At what share of Ag replaced by Pd does the lattice parameter c of InAg3Au (Cm) come to 11.008 Å, within a tolerance of 0.007 Å? Calculations with PBEsol in Quantum ESPRESSO are used to find out. For this question the available runs cover 0, 16.7, 50, 83.3 and 100 % only.

A first calculation at 16.7 % returns 11.649 Å.

The value is too high so far, and with a single data point the direction is not yet known. The second run, at 83.3 %, comes out at 11.007 Å.

The result lies within the allowed deviation from the target, so the search ends after two runs.

An interpolation between the runs places the exact value of 11.008 Å at roughly 83.2 %.